Among 12 crystals of space group Pm-3m that contain oxygen, one with a density of 6.283 g/cm³ is sought, within 0.200 g/cm³. The density comes from MACE-MPA-0 runs in MACE, one candidate after the other. Candidates with their known mean atomic mass:

```
candidate    mean atomic mass (u)
Sr7CaHf8O24                 61.63
Zr3VO8                      37.72
SnPb3O                     151.26
Sr3PbO4                     66.76
Sr7CaTi8O24                 35.51
Cd3HgO4                     75.23
Mg3ZnO4                     25.29
Zr3TiO8                     37.46
Hf3TiO8                     59.28
Li3BrO                      23.34
Sr7CaZr8O24                 44.18
Sc3InO                      53.14
```

In earlier results for crystals of space group Pm-3m that contain oxygen, mean atomic mass and density mostly rise together. A candidate with a higher mean atomic mass is therefore expected to have a higher density. The first candidate is Sc3InO, with a density of 4.914 g/cm³. The result falls short of the target, so a crystal with a higher mean atomic mass follows. Sr3PbO4, with 66.76 u, gives 6.228 g/cm³. The result lies within the tolerance, so this is the crystal being sought.